# Determination of the share of Si replaced by Sn at which SiGe (zinc blende) attains a target Young's modulus

It was to be determined at which share of Si replaced by Sn the Young's modulus of SiGe (zinc blende) comes to 103 GPa within 3 GPa. Calculations were performed with the unnamed code at the PBEsol level. Runs are available at 0, 25, 50, 75 and 100 % only.

Initially, 75 % was used, and 88 GPa was obtained. With the value below the target and only one run available, a second point was required. At 100 %, 78 GPa was obtained. As the last step was in the wrong direction, 50 %, on the other side, was tried next. The result was 101 GPa. The target of 103 GPa is thus met within the tolerance, and the search is ended after three runs.